Protocol: setting the mean nearest-neighbour distance of MgZn5O6 (P3m1) through the biaxial strain in the (10-10) plane

Target: a mean nearest-neighbour distance of 1.9807 Å for MgZn5O6 (P3m1), within 0.0007 Å, reached by adjusting the biaxial strain in the (10-10) plane. Method: MACE-MPA-0+D3(BJ), in MACE. The possible settings for a run are limited to -0.8, 0, +0.8 and +1.6 %, so the answer has to be found among these values.

The first run, at 0 %, gives 1.9852 Å.

So far the result is too high. It is known that stretching a crystal usually moves its atoms apart. The search therefore continues with −0.8 %, and the calculation returns 1.9805 Å.

This value satisfies the tolerance, so the protocol stops at this point.

Between the runs, an interpolation places the exact value of 1.9807 Å near −0.766 %.